The aim here is to find the biaxial strain in the (001) plane at which Na3ClO (Pm-3m) attains a volume per atom of 18.286 Å³, to within 0.020 Å³. The volume per atom is computed with PBEsol in CP2K 2026.2. It should be kept in mind that the calculations were restricted to 0, +0.5, +1 and +1.5 %.

We begin at 0 %, where the calculation yields 18.141 Å³. The current value is too low, and the physics offers a clear guide here: stretching a crystal usually gives it more volume. Following this, the search turns to +1 %, where the value is 18.438 Å³.

Fitting a straight line to the last two results gives an estimate of about +0.49 %. The nearest available choice is +0.5 %, where the calculation returns 18.289 Å³. With the result now inside the tolerance, the search ends. It required three runs in all.